**Finding the biaxial strain in the (001) plane that gives MgMn2O4 (Fddd) a chosen band gap**

For MgMn2O4 (Fddd), which biaxial strain in the (001) plane gives a band gap of 0.614 eV, within 0.020 eV? We answer this with calculations in Quantum ESPRESSO, using PBEsol. The choice of settings is limited to 0, +1.5, +3 and +4.5 %, and no further values can be calculated.

The search starts at 0 %. The result there is 0.875 eV. With the first setting already at the limit of the range and its result too high, every remaining candidate lies on one side. Next in line is +1.5 %, with a result of 0.761 eV.

A linear estimate from the last two runs puts the target at roughly +3.4 %. We therefore run at +3 %, the closest available setting, and obtain 0.620 eV. Since this is close enough to 0.614 eV, the search ends at this point.